At which pressure does the effective electron mass of Mg3Zn2Be3S8 (C2/m) reach 0.383 mₑ, within 0.006 mₑ? Calculations with WC in GPAW 26.7.0 answer this. These calculations use structures previously relaxed with PBE. The choice is limited to 0, 2, 4 and 8 GPa, since runs are possible only there.

Starting at 0 GPa, the value is 0.630 mₑ.

At the first setting, which lies at one end of those available, the value is too high. It follows that the next candidate is 4 GPa. This run gives 0.381 mₑ. At 4 GPa, with 0.381 mₑ, the target of 0.383 mₑ is met after two runs.